Volume per atom of Si2Sn (Cm) as a function of share of Sn replaced by C

Target: volume per atom of Si2Sn (Cm) equal to 22.63 Å³ (tolerance 0.70 Å³). Varied: share of Sn replaced by C. Method: PBEsol, the unnamed code. Runs exist for 0, 25, 50, 75 and 100 % only. Other settings are not covered.

The search starts at 25 %, which gives 21.01 Å³.

The result is too low. A second point at 0 % is needed to establish the direction. It gives 24.39 Å³. Between 0 % and 25 %, which are neighbours in the set of settings, the result crosses 22.63 Å³ without coming within the tolerance. Closest: 25 %, 21.01 Å³. Estimated position of 22.63 Å³ by linear interpolation: about 13 %.